## Search among crystals of space group Cm for a target band gap

Among 9 crystals of space group Cm, one with a band gap of 1.87 eV, within 0.09 eV, was sought. Each candidate was calculated in turn with HSE06 in VASP 6.6.1. Before these calculations, the structures had been relaxed with PBE. The candidates, with their mean atomic mass as already known:

```
candidate     mean atomic mass (u)
Ga3SbAsP                        73
Zr2HfTiO8                       45
Si3Ge4Sn                        62
Sc2AlInN4                       36
MgZnCd4O6                       53
Sc2Al3InN6                      31
In5AsP3N                        76
Sc2Al3GaN6                      27
ScAl2GaIn2N6                    40
```

Among crystals of space group Cm, earlier results had shown that the band gap was mostly smaller where the mean atomic mass was higher. The candidates were picked with this in mind.

The calculation for Zr2HfTiO8, taken first, gave 4.40 eV.

The result was too high. Next came In5AsP3N, with a higher mean atomic mass of 76 u, which gave 0.00 eV.

A straight line through the last two results put the target at a mean atomic mass of about 63 u. Of the candidates left, Si3Ge4Sn came nearest, at 62 u, and gave 0.59 eV.

The value was below the target. A lower mean atomic mass was needed, and MgZnCd4O6, at 53 u, gave 1.64 eV.

Search stopped after four runs. The results and the guiding rule placed the mean atomic mass of the wanted crystal between 45 u and 53 u. No candidate left untried had a mean atomic mass in that interval. Closest result: MgZnCd4O6, with 1.64 eV.